My target is a mean nearest-neighbour distance of 2.344 Å for VCu3Se4 (P-43m), with a tolerance of 0.020 Å. I vary the share of Se replaced by S and calculate each setting with MACE-MPA-0+D3(BJ) in MACE. I have set up calculations at 0, 25, 50, 75 and 100 % only. Settings between these values are not possible.

My first calculation was at 25 %. The result is 2.291 Å. The value is too low so far. With only one point the direction is unknown, so next I calculated at 75 % and got 2.257 Å.

Since the result moved away from the target, I reversed direction to 0 %. There the value is 2.374 Å. No setting meets the tolerance. The target of 2.344 Å lies between the results for 0 % and 25 %, which are neighbours among the available settings, but neither result is close enough. The closer of the two is 0 %, at 2.374 Å. A straight line between the two results reaches the target at about 9 %.

The following table gathers the runs discussed above, listed in the sequence in which I performed them.

| share replaced (%) | mean nearest-neighbour distance (Å) |
|---|---|
| 25 | 2.291 |
| 75 | 2.257 |
| 0 | 2.374 |